The goal is the share of Na replaced by Cs at which NaI (rock salt) has a mean nearest-neighbour distance of 3.317 Å, to within 0.050 Å. Each run uses PET-OMAD-S in UPET. Only 0, 25, 50, 75 and 100 % are open to calculation.

Start at 0 %. This gives 3.204 Å.

The value from the first run is too low. That run used an extreme setting, so every remaining setting lies on one side. We try 25 % next and get 3.455 Å.

Between 0 % and 25 % there is no further setting to try. Their results enclose 3.317 Å but lie outside the tolerance. 0 % comes closest, with 3.204 Å. Interpolating gives roughly 11 %.